We want the maximum atomic spin moment of Mn3Ge (P6_3/mmc) to come to 2.929 μB, within 0.005 μB, and ask which strain along [0001] under uniaxial stress achieves this. The answer comes from PBEsol calculations in FLEUR MaX-R8.1. The crystal structures used here had been relaxed beforehand with r2SCAN. The choice is restricted to -0.75, 0, +0.75 and +1.5 %, since these are the only settings at which a run can be made.

Starting at 0 %, we find 2.888 μB. The value is too low, but from one run we cannot tell the direction. So we try −0.75 %, which gives 2.862 μB. A linear estimate from the last two runs puts the target near +1.18 %. The nearest setting we can use is +1.5 %, and it gives 2.945 μB. The last two points, joined by a straight line, reach the target at about +1.07 %. At +0.75 %, the nearest setting, the result is 2.919 μB. Here the search cannot succeed. The target of 2.929 μB falls between the results for the adjacent settings +0.75 % and +1.5 %, and neither is within the tolerance. The nearer result belongs to +0.75 % and is 2.919 μB. A straight-line estimate puts the target at about +1.04 %.